## Al2CoCu2 (R3m): the biaxial strain in the (0001) plane that gives the wanted density

Calculations with EAM in LAMMPS 22 Jul 2025 are used to find the biaxial strain in the (0001) plane at which Al2CoCu2 (R3m) has a density of 5.724 g/cm³, to within 0.010 g/cm³. No settings other than -1, 0, +1 and +2 % were considered in the runs.

Starting at -1 %, a value of 5.937 g/cm³ is obtained.

It is known that stretching a crystal usually lowers its density. As the current value is too high, +1 % is run next and gives 5.786 g/cm³.

A linear estimate from the last two runs places the target at about +1.8 %, so the nearest available setting, +2 %, is used. It gives 5.718 g/cm³.

This result lies within the tolerance, so no further runs are made.